The question was at which strain along [001] under uniaxial stress the density of Fe3CoB4 (Pm) would reach 6.994 g/cm³, within 0.006 g/cm³, and we answered it with r2SCAN calculations in VASP 6.6.1. Only the settings -2, -1, 0, +1 and +2 % are admissible for the calculations.

We started at -2 % and got 7.094 g/cm³. Since stretching a crystal usually lowers its density, and our value was too high, we went to -1 % next. It came out at 7.061 g/cm³. Joining the last two results with a straight line pointed to about +1.0 % for the target. The run at +1 %, the nearest available setting, gave 6.998 g/cm³. That fell inside the tolerance, and we were done after three runs.